Among 10 crystals that contain gallium, the aim is one with a minimum optical phonon frequency of 51.09 cm⁻¹, give or take 6.00 cm⁻¹. The minimum optical phonon frequency is calculated with revPBE in SIESTA for one candidate after another.

Known values of mean atomic mass for all candidates are collected below.

```
candidate  structure  mean atomic mass (u)
Ga2O3           R-3c                    37
ScGaO3           R32                    33
GaBP2          P-4m2                    36
Sc3GaN4        P-43m                    33
GaIn3N4        P-43m                    59
GaAl3N4        P-43m                    26
TaGaC2        P6_3mc                    69
Y3GaN4         P-43m                    49
GaAlSb2         P3m1                    85
VGaC2         P6_3mc                    36
```

Earlier results for crystals that contain gallium show that those with a higher mean atomic mass mostly have a lower minimum optical phonon frequency, which helps guide the choice.

Starting with VGaC2, the calculation gives 81.70 cm⁻¹.

Too high, then. Next is Y3GaN4, whose mean atomic mass of 49 u is higher, and it yields 143.77 cm⁻¹.

With Y3GaN4, the value drifts away from the target despite the rule of thumb. So mean atomic mass is only part of the picture, and the search carries on. Since the value is above the target, TaGaC2 follows, its mean atomic mass of 69 u being higher. It returns 53.85 cm⁻¹.

This crystal fits, and the search ends here.